Finding a wanted shear modulus among crystals that contain nickel

The question is which of 11 crystals that contain nickel has a shear modulus of 57.3 GPa, within 2.0 GPa. I calculated the shear modulus for one candidate at a time, with SevenNet-0 in SevenNet. I looked up the volume per atom for each candidate in earlier calculations. The table below lists them.

| candidate | structure | volume per atom (Å³) |
|---|---|---|
| FeNi3Pd3Pt | P-4m2 | 13.44 |
| Ni3Pd2PtIr2Si4 | Pm | 13.27 |
| Mn2Fe3Ni4Pd | P4mm | 12.00 |
| Mn3Fe3Ni2 | P4mm | 10.82 |
| InCo2Ni | I4/mmm | 13.25 |
| Ni2RhMo | P3m1 | 13.18 |
| NiPdSiGe | P4mm | 13.89 |
| NiSnSb2 | R3m | 28.76 |
| ZrTa2NiSi4 | Pm | 15.81 |
| NiRuSi4 | P4/mmm | 14.27 |
| NaNiF3 | cubic perovskite | 12.77 |

The choice was guided by earlier results for crystals that contain nickel. In those, a larger volume per atom mostly came with a lower shear modulus.

The search began with InCo2Ni. That gives 29.4 GPa.

Too low, so I picked Mn3Fe3Ni2, whose volume per atom is smaller at 10.82 Å³. Its result is 90.8 GPa.

Joining the last two results with a straight line, the target falls at a volume per atom of about 12.15 Å³. Of the remaining crystals, Mn2Fe3Ni4Pd is closest, at 12.00 Å³. It gives 56.4 GPa.

So this is the crystal that meets 57.3 GPa.